Calculations with PBE in CP2K serve to find the strain along [001] under uniaxial stress that brings the band gap of AlB2N3 (Cm) to 2.79 eV, to within 0.01 eV. Calculations are available only at -1, 0, +1 and +2 %, so the answer must be chosen from these settings.

The first run, at 0 %, gives 2.75 eV. The result lies below the target, but one run cannot tell which way the setting should move. A run at +2 % gives 2.85 eV. A linear estimate from the last two results puts the target at about +0.8 %, so the run is made at +1 %, the closest setting available, and gives 2.80 eV. With this result inside the tolerance, the search stops.